## Selecting a crystal by band gap from crystals of space group C2/c

To find which of 15 crystals of space group C2/c has a band gap of 3.72 eV within 0.20 eV, I calculated the candidates one by one using VASP at the r2SCAN level.

Earlier calculations provide the following values of the formation energy for the candidates.

```
candidate,formation energy (eV/atom)
NiP2,-0.42
Mg2SeS,-1.56
BaCaPdO3,-2.22
CaGe2O5,-2.32
MgSi2SnO6,-2.69
ZrTa2C3,-0.87
ScTaO4,-3.46
K2P4S7,-0.52
AuPt2,0.07
SiGe2,0.01
LuYSi2O7,-3.54
LaNbO4,-3.49
TiTaNbN3,-1.42
SrC2S2N2,-0.63
YNbO4,-3.53
```

In earlier results for crystals of space group C2/c, those with a higher formation energy mostly had a smaller band gap. I relied on this when choosing the next candidate.

I began with LuYSi2O7, which gave 5.35 eV. With the result too high, a higher formation energy was called for, and CaGe2O5 (-2.32 eV/atom) came next, giving 3.36 eV. A straight line through the last two results put the target at a formation energy of about -2.54 eV/atom. Of the remaining candidates, MgSi2SnO6 came nearest (-2.69 eV/atom) and gave 3.64 eV. Its value matches the target of 3.72 eV within the tolerance, so this is the crystal I was looking for.